## Search over biaxial strain in the (0001) plane for a chosen density in AlW3C2 (P6_3/mmc)

For AlW3C2 (P6_3/mmc), the biaxial strain in the (0001) plane giving a density of 13.503 g/cm³ within 0.020 g/cm³ is sought by calculation (MACE-MPA-0, MACE 0.3.16). Settings that can be run are limited to 0, +0.75, +1.5 and +2.25 %.

The first calculation, at 0 %, yields 13.612 g/cm³. Value too high at this point. Because stretching a crystal usually lowers its density, the correction points toward +1.5 %. Run at +1.5 %: 13.413 g/cm³.

A linear estimate gives about +0.82 %. Run at +0.75 %, nearest possible: 13.513 g/cm³. The target was 13.503 g/cm³, and this result is within tolerance. Done.

Runs, in chronological order:

```
strain (%)  density (g/cm³)
0                    13.612
1.5                  13.413
0.75                 13.513
```